**What biaxial strain in the (100) plane gives HfWO5 (Pmn2_1) the volume per atom we want?**

The question here is which biaxial strain in the (100) plane brings the volume per atom of HfWO5 (Pmn2_1) to 14.35 Å³, within 0.03 Å³. We answer it with PBE calculations in VASP. Runs are possible at -1, 0, +1 and +2 %, and at no other settings.

The search opens at 0 %, with a result of 14.53 Å³. With the current value too high, we can use a simple physical fact. Stretching a crystal usually gives it more volume. Following this, the search moves to -1 % and obtains 14.33 Å³. This meets the target of 14.35 Å³ within the tolerance, so no further runs are needed. In all, the search took two runs.